To find which of 11 crystals that contain magnesium reaches a density of 4.187 g/cm³ to within 0.200 g/cm³, candidates were calculated in turn using r2SCAN as implemented in the unnamed code. The mean atomic mass of each candidate is already known and is listed in the following table.

\begin{tabular}{lr}
\hline
candidate & mean atomic mass (u) \\
\hline
MgPb3O4 (P4/mmm) & 88.74 \\
MgSn3C4N8 (R-3m) & 33.78 \\
Mg2Hg2TeSe2S (Pm) & 95.92 \\
Mg4ZrGeO8 (I-4) & 27.79 \\
MgScGe (P6\_3/mmc) & 47.30 \\
Mg2ZrO4 (I-42d) & 29.12 \\
MgZn5Te5S (P3m1) & 85.11 \\
MgO (wurtzite) & 20.15 \\
MgAu (CsCl type) & 110.64 \\
Mg2SiO4 (spinel) & 20.10 \\
MgCd2SeS2 (Imm2) & 65.37 \\
\hline
\end{tabular}

Among crystals that contain magnesium, a higher mean atomic mass has in earlier results mostly gone with a higher density, which served as a guide in choosing the next candidate. The initial candidate, MgO, has a calculated density of 2.840 g/cm³. The value being too low, the search turns to MgSn3C4N8, which has a higher mean atomic mass (33.78 u). Its calculated value is 3.814 g/cm³. According to a linear estimate, the target corresponds to a mean atomic mass of about 39.00 u. The candidate closest to this among those left is MgScGe (47.30 u), with a result of 4.149 g/cm³. This crystal is therefore the one that was sought, and the search ended there.